## Search over pressure for a target change in volume per atom in K2ReCl2F4 (P4/mmm)

This entry tracks a search over pressure for K2ReCl2F4 (P4/mmm). The target is a change in volume per atom of −9.07 % within 0.60 %, and each run uses PBE in VASP 6.6.1. Only 1.5, 3, 4.5 and 6 GPa are available as settings for the runs.

The search starts at 3 GPa, which gives −14.36 %.

This falls short of the target, but a single result does not fix the direction, so the second calculation is placed at 4.5 GPa. It comes out at −18.24 %.

The target should fall at about 1.0 GPa, going by a straight line through the last two runs. 1.5 GPa is the nearest available choice and gives −9.23 %.

That is within tolerance, so the search stops here.